This example searches among 13 crystals of four elements. The goal is a maximum zone-centre phonon frequency without LO shift of 817.0 cm⁻¹, within 20.0 cm⁻¹. Each run calculates one candidate with PBEsol in CP2K. Earlier calculations give the volume per atom of each candidate. They are listed below.

```
candidate	structure	volume per atom (Å³)
GaSbAsP	R3m	27.12
ScGa2InO6	P-3m1	11.44
LiInTeO	Pmm2	21.29
Ti3WPb3O12	R3	17.71
HfNbCr2Mo4	P4/mmm	15.00
Ca2TiRuO6	I4/m	11.28
ZrTaCN	P4/mmm	11.40
Cd3TeSeS	P3m1	29.62
HfTiSiGe	Pmmm	16.50
Sr2HfTiO6	I4/m	12.69
BaPd2SbP	P4mm	23.10
Ba2ZrNbO6	Fm-3m	14.34
BaHgCl2F2	R-3m	25.59
```

To choose, we look at earlier results for crystals of four elements. There, a lower maximum zone-centre phonon frequency without LO shift mostly goes with a larger volume per atom.

The search begins with HfTiSiGe, which gives 313.8 cm⁻¹. Too low. We move to a smaller volume per atom and choose Ca2TiRuO6 (11.28 Å³). This gives 803.3 cm⁻¹. The search ends here, since this crystal is the one we looked for.